The goal is the isotropic strain at which Ti3Al (P6_3/mmc) has a volume per atom of 15.77 Å³, to within 0.03 Å³. Each run uses PBEsol in the unnamed code. Calculations can be done for -0.77, -0.6, 0 and +5.76 % and for no other setting.

The first setting tried is 0 %. It yields 16.14 Å³. The value so far is too high. Since a stretched lattice has more volume per atom, the next setting is -0.77 %. It gives 15.77 Å³. Close enough to the target of 15.77 Å³. The search ends after two runs.